We look for the share of Te replaced by Se that gives Ge2SnTe3 (Cm) a volume per atom of 27.742 Å³, within 0.200 Å³, using LDA calculations in CP2K 2026.2. The available runs cover 0, 33.3, 50, 83.3 and 100 % and nothing in between.

The search opens at 83.3 %, where the result is 23.789 Å³. This falls short of the target, but with only one result the direction is unclear. A second run at 33.3 % gives 26.297 Å³. A linear estimate based on the last two runs lands at about 4 %, so the next run uses 0 %, the nearest available setting. It gives 27.703 Å³. With the target reached within the tolerance, no further runs are needed. In total the search took three runs.